### Searching crystals of space group Pm for one with the wanted effective electron mass

The question was which of 12 crystals of space group Pm has an effective electron mass of 0.103 mₑ, to within 0.020 mₑ. I calculated the effective electron mass for one candidate at a time with PBE in CP2K 2026.2. The candidates' band gaps, from calculations done earlier, are set out in this table:

| candidate | band gap (eV) |
|---|---|
| HfSi2Ge2SnN8 | 1.8 |
| Mg2ZnCdSn4O12 | 1.3 |
| Y2SiGeO7 | 4.2 |
| Ga3AlN4 | 2.2 |
| Ba7SrZn4S12 | 2.2 |
| Cd4SeS3 | 0.8 |
| MgZnCd2TeS3 | 1.1 |
| Hf2GeN4 | 1.3 |
| Zr3HfS8 | 1.1 |
| AlGa2InP4 | 1.2 |
| Al5GaSb4AsP | 0.5 |
| MgGeO2 | 1.2 |

Within crystals of space group Pm, earlier results point to a larger effective electron mass for those with a larger band gap in most cases, so I used that as a guide.

The search began with Ga3AlN4, giving 0.197 mₑ. With the result too high, I turned to HfSi2Ge2SnN8, which has a smaller band gap (1.8 eV), and obtained 0.308 mₑ. HfSi2Ge2SnN8 went the wrong way, contrary to the rule of thumb, which shows that the band gap is not the whole story. Being above the target, this pointed towards a smaller band gap, so I took Cd4SeS3 next, with a band gap of 0.8 eV, and got 0.102 mₑ. So this is the crystal in question, and the search ended after three runs.